Finding the biaxial strain in the (001) plane at which Ta2WS6 (Cm) reaches a target density

We search for the biaxial strain in the (001) plane at which the density of Ta2WS6 (Cm) equals 7.41 g/cm³ within 0.01 g/cm³, using PBE+D3(BJ) in VASP. Runs can only be done at 0, +0.75, +1.5 and +2.25 %. Nothing in between is available.

The first run, at 0 %, gives 7.51 g/cm³. We know that stretching a crystal usually lowers its density. With the value so far too high, the next setting to try is +0.75 %. It gives 7.41 g/cm³. With 7.41 g/cm³ at +0.75 %, the target is reached.